Finding the pressure that gives Y3TaO7 (Cmcm) a chosen effective hole mass

The question here is at which pressure the effective hole mass of Y3TaO7 (Cmcm) reaches 1.86 mₑ, within 0.01 mₑ. We answer it with PBEsol calculations in GPAW. The settings we can run are 0, 4, 8 and 16 GPa, and those are the only ones available to us.

We begin at 0 GPa, which gives 1.74 mₑ.

Starting at the edge of the available settings gave a value below what we want. Nothing lies past that edge, so the search can only continue inward, with 4 GPa. That run gives 1.77 mₑ.

The linear estimate from the last two runs is about 16.0 GPa. We take 16 GPa, the nearest setting we have, which gives 1.86 mₑ.

That is within the tolerance of the target, so the search ends here.